The volume per atom of crystals that contain rhodium and how to select by it

The task is to pick from 12 crystals that contain rhodium the one whose volume per atom comes within 0.2 Å³ of 14.6 Å³. Calculations with PBE in Quantum ESPRESSO are run for one candidate at a time.

We begin with the mean atomic mass, already known for each candidate and collected in the table.

```
candidate,mean atomic mass (u)
NiRh7 (Im-3m),97
Fe5CuRh4 (P4/m),75
LiAl2Rh (Heusler),41
Al2CuRh (P4/mmm),55
Fe3RhN (Pm-3m),57
MnRh2Sn (Heusler),95
LaRh3B2 (P6/mmm),78
PdRh (P4/mmm),105
Rh2S3 (R-3c),60
Cd2RhW (Heusler),128
ZrRh3B2 (P6/mmm),70
RhRu4 (I4/mmm),101
```

Among crystals that contain rhodium, earlier results show that a higher mean atomic mass mostly goes with a larger volume per atom. This trend helps us decide which candidate to try next. First we calculate NiRh7 and obtain a volume per atom of 14.2 Å³. The value lies below the target, so the next candidate should have a higher mean atomic mass. We take PdRh, with 105 u, and obtain 14.7 Å³. With this result the search ends, since the crystal matches the target of 14.6 Å³.